Matching the Young's modulus of GaN (zinc blende) to a goal through the share of Ga replaced by Al

The question here is at which share of Ga replaced by Al the Young's modulus of GaN (zinc blende) reaches 269.20 GPa, within 2.00 GPa. We answer it with PBEsol calculations in VASP 6.6.1. The available settings are limited to 0, 25, 50, 75 and 100 %.

At 25 %, the first calculation yields 274.60 GPa.

Too high so far. To see which way the value moves, we make a second run at 75 %, which gives 290.71 GPa.

Drawing a straight line through the last two results, we expect the target near 8 %. We take the closest available setting, 0 %, and get 268.55 GPa.

This lies within the tolerance around the target of 269.20 GPa, and the search stops after three runs.